The aim of this part was to find the biaxial strain in the (001) plane at which the volume per atom of Ga4TeSe3 (P2/m) reached 26.485 Å³, within 0.090 Å³. To answer this, calculations were run with PET-MAD-S 1.6+D3(BJ) in UPET. Because runs were possible at 0, +1.5, +3 and +4.5 % only, the search was restricted to this set of settings.

The first run, at 0 %, gave 25.878 Å³.

At this point the value was too low. From physics, stretching a crystal usually gives it more volume. Following this, +1.5 % was run next and gave 26.454 Å³. The result was within the tolerance, and the search ended here after two runs.